Here the aim was a mean nearest-neighbour distance of 2.410 Å, within 0.020 Å, among 10 crystals of three elements. Each candidate was calculated in turn at the PBE level in VASP.

Each candidate's mean atomic mass, known in advance, appears in the table below.

| candidate | mean atomic mass (u) |
|---|---|
| NiAg2Ru (P4/mmm) | 94 |
| MoSiC (I4mm) | 45 |
| Al5GaN6 (P31m) | 24 |
| Zn2CdTe3 (Imm2) | 104 |
| In2Ni3Cu3 (R-3m) | 75 |
| La4Zr3O12 (R-3) | 54 |
| CrMoC2 (R-3m) | 43 |
| CaBi2O4 (spinel) | 75 |
| Ti2TeS2 (I4_1md) | 57 |
| SrPd2As2 (P4/nmm) | 90 |

Guided by earlier results for crystals of three elements, candidates were chosen on the basis that a higher mean atomic mass mostly goes with a larger mean nearest-neighbour distance among them. For In2Ni3Cu3, the first candidate, the calculated mean nearest-neighbour distance is 2.600 Å. Being too high, the value calls for a lower mean atomic mass. For Ti2TeS2, with 57 u, the result is 2.413 Å. This crystal is therefore the one sought, and the search ended after two runs.